Using VASP with PBEsol, we calculate the volume per atom of 11 crystals that contain titanium, one at a time, looking for a value of 16.2 Å³ within 0.2 Å³. We already know the mean atomic mass of all the candidates. The values are listed below.

```
candidate   structure  mean atomic mass (u)
Hf2Ti2NbN5         Cm                  61.6
Ti3TaSi4         Pmmm                  54.6
TiRuMo2N2        Imm2                  61.5
TiVSi             R3m                  42.3
Hf2TiGeO8       P-42m                  50.5
TiTaSi2        P4/mmm                  71.2
La3TiAl2O9       Cmmm                  44.2
Ti2In          I4/mmm                  70.2
Ti2VCN2        I4/mmm                  31.1
HfTi2N3          P2/m                  52.7
Sc3TiAl2O9     P4/mmm                  25.4
```

For crystals that contain titanium, previous calculations suggest that the mean atomic mass and the volume per atom tend to rise together. We choose the next candidate on that basis. The search begins with Hf2Ti2NbN5, for which the result is 10.4 Å³. Too low. A higher mean atomic mass should help, so TiTaSi2 is next, with a mean atomic mass of 71.2 u. It gives 16.3 Å³. This is the crystal we were looking for, so the search stops here.